**Screening crystals of space group Pmmm for a target density**

Here the question is which of 9 crystals of space group Pmmm reaches a density of 7.62 g/cm³, give or take 0.20 g/cm³. The density is computed for one candidate at a time, with SCAN in VASP.

The following table lists the candidates together with their known mean atomic mass.

| candidate | mean atomic mass (u) |
|---|---|
| GeSnO4 | 42.56 |
| ZrHf2RuN4 | 75.66 |
| TiNbGa2 | 70.05 |
| TiMoSi2 | 50.00 |
| Ru3W | 121.76 |
| Pb4Se3S | 137.22 |
| TiNbSi2 | 49.24 |
| TiTaSi2 | 71.25 |
| TiVSi2 | 38.74 |

Among crystals of space group Pmmm, a higher mean atomic mass has mostly gone with a higher density in earlier results. This guides which candidate to try next. TiNbSi2 is the first candidate. Its result is 5.41 g/cm³. The result is too low. Going to a higher mean atomic mass leads us to TiTaSi2 (mean atomic mass 71.25 u), with a result of 7.90 g/cm³. We next take TiNbGa2, whose mean atomic mass of 70.05 u is closest to the linear estimate of 68.77 u from the last two results. It gives 7.36 g/cm³. The outcome of this search is negative. Based on the results in hand and on the rule that steered the choice of candidates, we expected the right crystal to have a mean atomic mass somewhere between 70.05 u and 71.25 u. The remaining candidates all lie outside that range, so no further run was set up. Of the crystals computed, TiNbGa2 gave the nearest value, 7.36 g/cm³.